Looking for the biaxial strain in the (0001) plane that gives InN (wurtzite) the wanted phonon-limited hole mobility at 300 K normal to the strained plane

Looking for the biaxial strain in the (0001) plane that puts the phonon-limited hole mobility at 300 K normal to the strained plane of InN (wurtzite) at 157 cm²/(V s) to within 1 cm²/(V s), using PBEsol calculations in Quantum ESPRESSO. Mobilities combine HSE06 bands (VASP) with GGA electron–phonon couplings (Quantum ESPRESSO). The available settings are limited to 0, +1.5, +3 and +4.5 %, and the answer must be sought among these.

Run 1 at 0 % gives 42 cm²/(V s). First run was at the edge of the available settings, and the value fell short. That leaves only settings on one side to try. Running +3 % next: 154 cm²/(V s). Still not there, though the direction is right. At +4.5 % we get 157 cm²/(V s). That is within the tolerance, so the search stops here after three runs.